For Fe2TeSe (P-6m2), we look for the strain along [1-100] under uniaxial stress at which the density equals 8.16 g/cm³ within a tolerance of 0.01 g/cm³. The answer is found by running PBEsol calculations in VASP at several settings. Calculations in this data set can be run only at -3, -1.5, 0, +1.5 and +3 %, and no intermediate settings are available.

The first run, at -3 %, gives 8.32 g/cm³.

The result up to here was too high. Given that stretching a crystal usually lowers its density, the appropriate next setting was -1.5 %, and it gave 8.27 g/cm³.

According to a linear estimate based on the last two runs, the target is reached at about +1.8 %. The nearest available setting is +1.5 %, where the result is 8.16 g/cm³.

That result lies close enough to the target of 8.16 g/cm³, and no further runs were needed.